Formation energy across crystals of space group I-4 and the search for a target value

We want to find, among 13 crystals of space group I-4, one with a formation energy of -2.8468 eV/atom, give or take 0.1000 eV/atom. I calculate the formation energy with PBE in VASP 6.6.1 for one candidate after the other.

Earlier calculations give the volume per atom for every candidate, as follows:

| candidate | volume per atom (Å³) |
|---|---|
| VBi2SbO8 | 13.7 |
| ZrHfSiGeSe8 | 22.9 |
| Cu2HgSnS4 | 22.0 |
| SnSiO4 | 18.5 |
| CaTiSnPbO6 | 12.7 |
| ZnHgSiTe4 | 33.5 |
| AlGa4As5 | 23.7 |
| ScPO4 | 22.1 |
| AlGa4Sb5 | 30.0 |
| AlGa4P5 | 20.9 |
| ZrHfSi2O8 | 10.0 |
| LaTaSi2O8 | 10.9 |
| ScTi2TaO8 | 10.6 |

For crystals of space group I-4, earlier results suggest that the volume per atom and the formation energy mostly rise together: a larger volume per atom tends to mean a higher formation energy. I chose the candidates with this in mind.

First came ScTi2TaO8. Its formation energy came out at -3.0489 eV/atom. That is too low, so the next candidate has a larger volume per atom: CaTiSnPbO6, with 12.7 Å³. It gave -2.2452 eV/atom. Drawing a straight line through the last two results, the target should lie near a volume per atom of 11.1 Å³. The closest remaining candidate is LaTaSi2O8 (10.9 Å³), which gave -2.8238 eV/atom. That matches the target of -2.8468 eV/atom within the tolerance, so this is the crystal I was looking for. It took three runs to find it.